# Finding the crystal among crystals with the Heusler structure that contain cadmium with the wanted formation energy

This search goes through 12 crystals with the Heusler structure that contain cadmium looking for a formation energy of -0.337 eV/atom, within 0.020 eV/atom. We run PBE in VASP 6.6.1 on one candidate at a time.

Here is the volume per atom of every candidate, as found in earlier calculations.

\begin{tabular}{lr}
\hline
candidate & volume per atom (Å³) \\
\hline
LiCdAg2 & 18.1 \\
Cd2AgAu & 19.4 \\
PrMgCd2 & 25.2 \\
MgCd2Ag & 20.2 \\
MnCd2Rh & 17.2 \\
SrCaCd2 & 31.1 \\
Al2CdPd & 16.8 \\
NaGa2Cd & 21.4 \\
Mn2CdHg & 17.9 \\
LiCd2Ru & 17.1 \\
Li2MgCd & 18.7 \\
ScCdAg2 & 19.5 \\
\hline
\end{tabular}

We lean on earlier results for crystals with the Heusler structure that contain cadmium, in which a larger volume per atom mostly goes together with a lower formation energy.

1. Our first calculation, for NaGa2Cd, gives -0.008 eV/atom.
2. Too high. Going to a larger volume per atom, we tried SrCaCd2 (31.1 Å³) and got -0.341 eV/atom.

This crystal meets the target of -0.337 eV/atom, which completes the search.